The question is which of 13 crystals with the zinc-blende structure has a volume per atom of 38.69 Å³, within 1.00 Å³. The volume per atom is calculated with PET-OMat-S in UPET, one candidate at a time.

The table gives the known mean atomic mass of each candidate.

| candidate | mean atomic mass (u) |
|---|---|
| AgTe | 117.73 |
| RhGe | 87.77 |
| HfSi | 103.29 |
| CuI | 95.22 |
| BN | 12.41 |
| LuTe | 151.28 |
| AlP | 28.98 |
| PtSi | 111.58 |
| CrSb | 86.88 |
| PtS | 113.57 |
| WC | 97.93 |
| GaSb | 95.74 |
| TlSe | 141.68 |

For crystals with the zinc-blende structure, earlier results show a larger volume per atom mostly in those with a higher mean atomic mass. The search follows this.

I started with CrSb. Its volume per atom comes out as 28.76 Å³. The result is below the target, so I took AgTe, with a higher mean atomic mass of 117.73 u. It gives 31.75 Å³. Too low. I moved to a higher mean atomic mass with TlSe (141.68 u), which gives 38.27 Å³. So this crystal is the one that was wanted, and no further candidates need to be checked.